Question: at which share of Al replaced by Ga does the Young's modulus of Al2O3 (R-3c) reach 271 GPa, within 7 GPa? Calculations with PBEsol in VASP 6.6.1 are used to answer it. Runs are available only at 0, 25, 50, 75 and 100 %.

A first calculation at 25 % returns 342 GPa.

That is too high, and one run does not show which way to go. A second run at 75 % gives 275 GPa.

This lies within tolerance of the target of 271 GPa, and the search ends after two runs.